At which strain along [001] under uniaxial stress does SnO2 (rutile) attain a uniaxial stress of -4.14 GPa, within a tolerance of 0.40 GPa? Calculations with PBE in VASP are used to answer this. Calculations are available only at the following settings: -1.5, -0.75, +0.75 and +1.5 %.

A first calculation is carried out at -0.75 %. It gives -2.16 GPa. The present value is too high. As more stretching needs more tensile stress, the appropriate next setting is -1.5 %. The calculation at this setting gives -4.42 GPa. This value agrees with the target of -4.14 GPa within the tolerance, so no further run is required. By interpolation between the runs, exactly -4.14 GPa corresponds to a setting of approximately -1.407 %.